At which biaxial strain in the (001) plane does the density of CoNiW8Si2 (P422) come to 17.043 g/cm³, within 0.040 g/cm³? I answered this with calculations using PBEsol in VASP. Only -4.5, -3, -1.5 and 0 % can be used as settings.

The first run, at 0 %, gives 16.195 g/cm³. I found the value to be too low. As stretching a crystal usually lowers its density, the next setting to try was -1.5 %, and it gave 16.490 g/cm³. Drawing a straight line through the two most recent results puts the target at roughly -4.3 %. The nearest setting I can use is -4.5 %. It gives 17.033 g/cm³. This falls within the tolerance, which ends the search after three runs.